# Matching a required density among crystals that contain carbon

Which of 10 crystals that contain carbon has a density of 6.6 g/cm³, within 0.3 g/cm³? The density is calculated with LAK in VASP 6.6.1, one candidate at a time.

For each candidate, the mean atomic mass is already available:

```
candidate,structure,mean atomic mass (u)
SiPbC2,R3m,64.8
TaWC2,Pmm2,97.2
TaNbCN,R3m,75.0
Ge2Pb3C,P3m1,129.8
Na2MgC2O6,R-3,17.3
Ge3Sn2C3,P3m1,61.4
Si2PbC3,P3m1,49.9
ZrTaC2,P4/mmm,74.0
SnC,zinc blende,65.4
HfTa2MoC4,R3m,85.5
```

For crystals that contain carbon, earlier results link a higher mean atomic mass to a higher density in most cases. The choice of the next candidate follows this trend.

The search starts with TaWC2, which gives 14.4 g/cm³. This is too high, so the next candidate has a lower mean atomic mass: Na2MgC2O6, at 17.3 u. It gives 2.8 g/cm³. A linear estimate from the last two results points to a mean atomic mass of about 43.5 u. The closest remaining candidate is Si2PbC3, at 49.9 u, which gives 6.3 g/cm³. This crystal meets the target of 6.6 g/cm³ within the tolerance and is the one that was looked for.